To find a crystal among 8 crystals that contain sodium with a minimum direct gap of 1.42 eV (within 0.08 eV), candidates were calculated one after another at the PBE level using Quantum ESPRESSO. The geometries were taken from earlier relaxations performed with LDA.

The table below gives the known mean atomic mass for all candidates.

```
candidate   structure  mean atomic mass (u)
Na2Zn3Te4       P-43m                 83.61
NaNbO3         Pna2_1                 32.78
NaSnP          P6_3mc                 57.56
NaTi2BiO6        P4mm                 42.37
NaLaTi2O6        Pmm2                 35.36
NaLiTaNbO6         R3                 39.98
Na3ClO          Pm-3m                 24.08
NaYF4            R-3m                 31.31
```

The choice among the candidates is guided by earlier results for crystals that contain sodium, in which a higher mean atomic mass mostly came with a smaller minimum direct gap.

Calculated first, Na3ClO has a minimum direct gap of 2.34 eV. As the result is too high, NaNbO3 was taken next because of its higher mean atomic mass, 32.78 u, and it gives 2.76 eV. The value for NaNbO3 departs further from the target, against the expected trend, so the mean atomic mass is evidently not the only factor. As the result is too high, NaTi2BiO6 was taken next because of its higher mean atomic mass, 42.37 u, and it gives 2.51 eV. With the result above the target, we turned to NaSnP, whose mean atomic mass of 57.56 u is higher, and found 1.37 eV. As this value agrees with 1.42 eV within the tolerance, this is the crystal sought, and the search ends here.